The aim is to find, among 9 crystals of space group P-3m1, one whose formation energy equals −0.505 eV/atom within 0.030 eV/atom. Candidates are calculated one at a time with LDA, using Quantum ESPRESSO. The volume per atom of each candidate is known from earlier calculations and is listed below.

| candidate | volume per atom (Å³) |
|---|---|
| Al2PN | 11.4 |
| AlIn2N3 | 10.8 |
| WMo3N4 | 9.7 |
| AlIn2P3 | 18.4 |
| ScInCu2O4 | 12.6 |
| SnP | 24.1 |
| TaMo2 | 15.6 |
| AlIn2As3 | 20.6 |
| Ba3Zn2Cd | 31.5 |

The choice of candidates follows a trend from earlier results for crystals of space group P-3m1: a larger volume per atom mostly comes with a higher formation energy.

1. The calculation begins with TaMo2 and yields −0.125 eV/atom.
2. Since the result exceeds the target, the next candidate has a smaller volume per atom. This is Al2PN (11.4 Å³), which gives −0.491 eV/atom.

The search is thus complete after two runs, with this crystal as the result.